At which biaxial strain in the (001) plane does the density of ScS (rock salt) reach 3.68 g/cm³, give or take 0.01 g/cm³? Calculations with r2SCAN in GPAW can answer that. Results can be obtained for -1, 0, +1 and +2 % and nothing in between.

At 0 %, the first calculation comes out at 3.62 g/cm³. The value so far is too low. Since stretching a crystal usually lowers its density, the next setting to try is -1 %, which gives 3.68 g/cm³. That is within the tolerance, so the search ends here after two runs.